The question is which of 13 chlorine-doped crystals has a substitution energy of 1.89 eV, within 0.20 eV. We calculate the substitution energy one candidate at a time, with r2SCAN in VASP 6.6.1.

Before choosing, we list the change in volume per atom of each candidate, which earlier calculations have already provided.

| candidate | crystal structure | defect | change in volume (%) |
|---|---|---|---|
| Nb2CN | P-6m2 | Cl-doped, cell of 48 atoms | 1.5 |
| LiBO2 | P2_1/c | Cl-doped, cell of 32 atoms | 7.5 |
| Zr2As3Se | P4mm | Cl-doped, cell of 24 atoms | 0.0 |
| RuS2 | Pa-3 | Cl-doped, cell of 24 atoms | 1.1 |
| Zr3TiN4 | P4/mmm | Cl-doped, cell of 32 atoms | 3.4 |
| KB6 | Pm-3m | Cl-doped, cell of 28 atoms | 5.1 |
| Zn3Al2S6 | R3 | Cl-doped, cell of 33 atoms | 1.8 |
| Nb2SnC | P6_3/mmc | Cl-doped, cell of 32 atoms | 2.3 |
| YScO3 | R32 | Cl-doped, cell of 30 atoms | 4.0 |
| CaCrF4 | I4/mcm | Cl-doped, cell of 24 atoms | 5.0 |
| VTl3Se4 | I-43m | Cl-doped, cell of 32 atoms | 0.3 |
| Re3MoTe4S4 | R3m | Cl-doped, cell of 24 atoms | -0.1 |
| PbO2 | rutile | Cl-doped, cell of 24 atoms | 5.3 |

We are guided by earlier results for chlorine-doped crystals, in which those with a larger change in volume per atom mostly show a higher substitution energy. The search begins with Cl-doped Zr3TiN4, whose substitution energy turns out to be 4.54 eV. Since the value is too high, we pick a candidate with a smaller change in volume per atom. That is Cl-doped Zr2As3Se, at 0.0 %, which yields 0.38 eV. A straight line through the last two results puts the target at a change in volume per atom of about 1.2 %. Of the remaining candidates, Cl-doped RuS2 comes nearest (1.1 %), and it gives 1.26 eV. The straight line through the two most recent results meets the target at a change in volume per atom near 1.9 %. So Cl-doped Zn3Al2S6 is next, at 1.8 %, and it gives 1.77 eV. The search is complete after four runs, since this crystal meets the requirement.